**Dependence of the volume per atom of Cu4Pt (Immm) on biaxial strain in the (001) plane, with a search for a set value**

This section determines the biaxial strain in the (001) plane at which the volume per atom of Cu4Pt (Immm) reaches 12.396 Å³, within 0.020 Å³. The answer is obtained from PBEsol calculations in the unnamed code. The available runs are restricted to the settings 0, +0.8, +1.6 and +2.4 %.

Starting at 0 %, the calculation returns 12.175 Å³. As the current value is too low and stretching a crystal usually gives it more volume, the search moves to +0.8 %. The result there is 12.276 Å³.

The last two results, joined by a straight line, reach the target at roughly +1.75 %. At +1.6 %, the nearest available setting, the result is 12.384 Å³. This meets the target within the tolerance, and the search is concluded.